For Na2S (antifluorite), we looked for the biaxial strain in the (001) plane at which the volume per atom was 23.91 Å³, give or take 0.05 Å³. We ran PBE in ABINIT at one setting after another. We could only run calculations at -1.6, -0.8, 0, +0.8 and +1.6 %, so we limited the search to these settings.

We began with a run at −0.8 %, which gave 23.61 Å³.

At this point the value was too low. We knew that stretching a crystal usually gives it more volume, so we chose 0 % as the next setting, on the side that this pointed to. It gave 23.88 Å³.

The value lay within the tolerance, and the search was complete after two runs.